The aim was to find the biaxial strain in the (111) plane at which the volume per atom of AlSb (zinc blende) reached 29.5 Å³, within 0.1 Å³. Each run was a PBEsol calculation in VASP 6.6.1. Only 0, +1, +2 and +3 % were available as settings for the runs.

The starting point was +3 %, where the value came out as 30.6 Å³. The value so far was too high. Since stretching a crystal usually gives it more volume, the next run used +2 %, which gave 30.2 Å³. A linear estimate from the last two runs put the target at about +0.3 %, so the next run was at 0 %, the closest setting available. It gave 29.3 Å³. The target was enclosed by the results at 0 % and +2 %, and +1 %, lying between them, came next. The value there was 29.8 Å³. No setting met the target. The target of 29.5 Å³ lay between the results for the neighbouring settings 0 % and +1 %, but neither result was within the tolerance. The closest was 0 %, with 29.3 Å³. A straight line between the two results reaches the target at about +0.4 %.